Target: a band gap of 0.96 eV within 0.06 eV, among 9 crystals of space group Cm. Each candidate is calculated in turn with PBEsol in ABINIT 10.8.3. The mean atomic mass of each candidate is already known:

```
candidate    mean atomic mass (u)
Al5GaP6                     32.54
Al2GaIn3N6                  46.02
Y2GaN3                      48.26
Ga2InSbAsP                  80.32
GaAlN2                      31.18
GaIn2N3                     56.90
Al4Ga3As5P2                 53.83
Al4SbAs2P                   51.31
AlIn3As2P2                  72.90
```

Among crystals of space group Cm, those with a higher mean atomic mass have mostly had a smaller band gap in earlier results, and the choice of candidates follows this.

Ga2InSbAsP comes first and gives 0.15 eV. This is too low, so a crystal with a lower mean atomic mass comes next: GaIn2N3, with 56.90 u. It gives 0.18 eV. The result is too low, so Y2GaN3 follows, with a lower mean atomic mass of 48.26 u. It yields 1.68 eV. The last two results, joined by a straight line, reach the target at a mean atomic mass of about 52.41 u. Of the remaining crystals, Al4SbAs2P with 51.31 u is closest. It gives 0.80 eV. Mean atomic mass of the wanted crystal, as inferred from the results and the search rule: between 48.26 u and 51.31 u. No untried candidate lies in this range, so the search stops here. The closest value, 0.80 eV, belongs to Al4SbAs2P.